### Finding a suitable change in volume per atom among point defects in crystals that contain tantalum

Among 15 point defects in crystals that contain tantalum, we search for one whose change in volume per atom equals 5.127 % to within 0.200 %. Each candidate is calculated in turn with r2SCAN+D3(BJ)-ATM in the unnamed plane-wave code.

Earlier calculations provide the distance to the site's neighbours for all of the candidates, summarised in the table that follows.

```
candidate  crystal structure                      defect  mean distance to neighbours (Å)
TaW2Si6                 C2/m  Sc-doped, cell of 45 atoms                             2.69
YTaO4                   P2/c  Sr-doped, cell of 24 atoms                             2.50
TaMoTeS3                P3m1  Bi-doped, cell of 24 atoms                             2.70
TaV2MoSi4               Pmm2                      25% Zr                             2.83
Ta3Mo3N4                P4mm                     12.5% O                             2.22
CaTa4O11              P6_322  Nb-doped, cell of 32 atoms                             1.99
TaSiC2                  P3m1  Ga-doped, cell of 32 atoms                             2.04
LaTaO4                Cmc2_1                    6.25% Se                             2.55
Sr2TaAlO6              Fm-3m                     8.33% S                             2.37
Ca2Ta2O7               Fd-3m  Se-doped, cell of 44 atoms                             2.42
HfTa3C4                Pm-3m   B-doped, cell of 32 atoms                             2.25
TaVO5                 P2_1/m                        5% N                             1.66
Ta4As3P                   C2                    16.7% Ge                             2.62
Ba2LaTaO6                R-3   N-doped, cell of 30 atoms                             2.07
TaWMoS6                 P3m1   N-doped, cell of 36 atoms                             2.01
```

Earlier results give a useful pointer here: among point defects in crystals that contain tantalum, those with a larger distance to the site's neighbours tend, in most cases, to have a larger change in volume per atom as well.

1. The first candidate is B-doped HfTa3C4, and its change in volume per atom comes out as 0.505 %.
2. This is too low, so a crystal with a larger distance to the site's neighbours is chosen next: TaV2MoSi4 with 25% Zr, with a distance to the site's neighbours of 2.83 Å. It gives 5.149 %.

This crystal is therefore the one being looked for, and the search stops.